# Finding a target mean nearest-neighbour distance among crystals of four elements

Among 11 crystals of four elements, we look for one that reaches a mean nearest-neighbour distance of 2.141 Å, within 0.020 Å, calculating each candidate with rigid-ion Morse in LAMMPS. The following table shows the mean atomic mass, known in advance for every candidate.

```
candidate,structure,mean atomic mass (u)
Zr2TiSiO8,C2/m,32.20
Ba2CaTi3O9,P-3m1,40.16
MgSi2SnO7,C2,28.29
Ca2ZrSnO6,Fm-3m,38.61
Li2TiCoO4,P-1,23.08
Ca2ZrTiO6,Fm-3m,31.52
SrZnSn2O6,P4/mmm,48.64
Li4SiGeO6,Cm,18.71
Sr3TiSnO7,I4mm,45.12
BaSrZrO4,Cmcm,54.31
Si6GeSnO16,C2,25.66
```

The choice follows a trend from earlier results for crystals of four elements: those with a higher mean atomic mass mostly have a larger mean nearest-neighbour distance.

1. For Zr2TiSiO8, the first candidate, the calculated mean nearest-neighbour distance is 1.893 Å.
2. Too low, so we pick a crystal with a higher mean atomic mass, namely Sr3TiSnO7 at 45.12 u. It yields 2.134 Å.

With this result, the search has found the crystal it needs.